Finding the thickness of a hydrogen-capped film with (110) faces at which C (diamond) reaches a target ionisation energy

Using r2SCAN+D3(BJ)-ATM in the unnamed plane-wave code, we look for the thickness of a hydrogen-capped film with (110) faces that brings the ionisation energy of C (diamond) to 2.98 eV, within 0.02 eV. Now, runs can be done at 3.8, 8.8, 13.8 and 18.9 Å, but not at any other setting.

We start at 18.9 Å, which gives 2.95 eV.

An extreme setting was tried first, and its value is too low. The search therefore moves to the remaining side, starting with 13.8 Å, which yields 2.99 eV. That is within the tolerance of the target, so the search stops here.